### Selecting from crystals of space group R-3 by band gap

Which of 12 crystals of space group R-3 has a band gap of 6.04 eV, to within 0.20 eV? We calculate the band gap with PBE in GPAW, one candidate at a time. Before these calculations, the structures were relaxed with a different method, PBEsol.

Before any calculation, we already know the mean atomic mass of each candidate, as listed below.

| candidate | mean atomic mass (u) |
|---|---|
| In6MoO12 | 51.41 |
| LiNbO3 | 29.57 |
| GePbB2O6 | 39.74 |
| MgSiO3 | 20.08 |
| TiNiO3 | 30.91 |
| Al3InO6 | 29.18 |
| LiVO3 | 21.18 |
| LiNbS3 | 39.21 |
| Ru3WO8 | 51.25 |
| TiZnI6 | 109.33 |
| ZrZnBr6 | 79.50 |
| LiTaO3 | 47.18 |

A useful guide comes from earlier results for crystals of space group R-3. Those with a higher mean atomic mass mostly have a smaller band gap, so we pick candidates with this in mind.

Starting with GePbB2O6, we obtain 3.72 eV. Too low, then, and so the next candidate should have a lower mean atomic mass. We take MgSiO3 (20.08 u) and find 6.13 eV. This crystal meets the requirement, which completes the search.